At which pressure does the volume per atom of CdAg (CsCl type) come to 17.083 Å³, within 0.050 Å³? We answer this with calculations using PET-OMAD-S in UPET. Only the settings 0, 1.5, 3 and 6 GPa were available for the calculations.

We start at 1.5 GPa, which gives 17.815 Å³.
The value so far is too high. Since pressure lowers the volume per atom, the next setting should lie on the side that corrects this, so we try 3 GPa, which gives 17.555 Å³.
A linear estimate from the last two runs puts the target near 5.7 GPa, so we run at 6 GPa, the closest setting available, and get 17.098 Å³.
With this result inside the tolerance, we can stop the search.